# Fermi velocity of NbAlCoRu (P4mm) as a function of biaxial strain in the (001) plane

For NbAlCoRu (P4mm), the biaxial strain in the (001) plane is varied until the calculated Fermi velocity equals 2.856 ×10⁵ m/s within 0.010 ×10⁵ m/s. All runs use PBEsol in VASP. Only the following settings can be evaluated: -2.4, -1.6, -0.8 and 0 %.

An initial run is made at 0 % and gives 2.923 ×10⁵ m/s.

With the first run at the limit of the range giving too high a value, the remaining settings all lie on one side of it. Of these, -0.8 % is taken next. The result is 2.850 ×10⁵ m/s. The result is close enough to the target, and the search stops after two runs.